Which of 15 crystals of three elements has a shear modulus of 90.12 GPa, within 8.00 GPa, is determined by calculating the shear modulus of one candidate at a time with MACE-MPA-0 in MACE 0.3.16.

Values of mean nearest-neighbour distance for the candidates, as obtained in earlier calculations, are collected below.

| candidate | structure | mean nearest-neighbour distance (Å) |
|---|---|---|
| GeSn3Pb4 | P-43m | 2.84 |
| GePb2C | P-4m2 | 2.46 |
| Zr3Ta5C8 | R-3m | 2.26 |
| Na3SbO4 | P-43n | 2.09 |
| Ni2PdPt | P4/mmm | 2.63 |
| CdPb3S4 | Pm-3m | 2.95 |
| In2CO | P-6m2 | 2.27 |
| Al3P2N | Imm2 | 2.08 |
| In2Pt8Te | P4/mmm | 2.79 |
| Hf2VNi | P4/mmm | 2.80 |
| TaGaO4 | I4_1/amd | 1.86 |
| TiRuTe | half-Heusler | 2.67 |
| NbCrO4 | Cmmm | 2.01 |
| Hf4WC5 | R-3m | 2.27 |
| Ba4BiSb | Cmmm | 3.61 |

Among crystals of three elements, a larger mean nearest-neighbour distance has in earlier results mostly gone with a lower shear modulus, and the choice is made accordingly.

The first candidate is Ni2PdPt, with a calculated shear modulus of 80.38 GPa. As the result lies below the target, GePb2C is chosen next for its smaller mean nearest-neighbour distance of 2.46 Å. It yields 17.26 GPa. The result for GePb2C moved away from the target, contrary to the rule of thumb, so the mean nearest-neighbour distance alone does not determine the outcome. The search continues. Since the value falls short of the target, the search moves to a smaller mean nearest-neighbour distance and takes NbCrO4 (2.01 Å). Its result is 90.36 GPa. With this result the target of 90.12 GPa is met within the tolerance, and the search among the crystals ends here.